## Minimum direct gap of BP (P6_3/mmc) as a function of biaxial strain in the (0001) plane

Calculations with LDA in Quantum ESPRESSO 7.5 are used to find the biaxial strain in the (0001) plane at which the minimum direct gap of BP (P6_3/mmc) comes to 0.786 eV, allowing a deviation of 0.004 eV. The crystal structures had previously been relaxed with r2SCAN+rVV10, and these calculations were made on the relaxed structures. The available settings are restricted to -1.5, -0.75, 0, +0.75 and +1.5 %, and no intermediate values can be computed.

The initial run is made at 0 %. It gives 0.766 eV. As the result is too low and its dependence on the setting is not yet known, a second run is carried out at +0.75 %. The value obtained is 0.786 eV. The result is thus close enough to the target, and the search is complete after two runs.